Here we search 14 crystals of space group P3m1 for one whose maximum zone-centre phonon frequency without LO shift comes to 504 cm⁻¹ within 20 cm⁻¹. Calculations with PBEsol in VASP are run for one candidate at a time. The following table gives, for each candidate, the mean nearest-neighbour distance found in earlier calculations.

```
candidate,mean nearest-neighbour distance (Å)
ZrSi7C8,1.91
TaNb2CN2,2.21
ScAl5N6,1.91
Mg3TeSeS,2.55
Al5InP6,2.38
Zn2BeTeSe2,2.36
ZnBeSe2,2.28
Ga3In3AsP5,2.42
Ga5InP6,2.37
AlIn5Sb3As3,2.66
Li2ICl,2.44
Ga3AlAs4,2.45
AuPdSiSb,2.61
AgPdSnSb,2.73
```

For crystals of space group P3m1, earlier results show that the mean nearest-neighbour distance and the maximum zone-centre phonon frequency without LO shift mostly move in opposite directions, so that a larger mean nearest-neighbour distance goes with a lower maximum zone-centre phonon frequency without LO shift. We used this trend to pick the next candidate.

1. First we calculate AuPdSiSb, which gives 211 cm⁻¹.
2. That is too low. The next candidate should have a smaller mean nearest-neighbour distance, so we choose ZnBeSe2, with 2.28 Å, and obtain 507 cm⁻¹.

This crystal is therefore the one we set out to find, with 504 cm⁻¹ as the target, and no further candidates needed checking.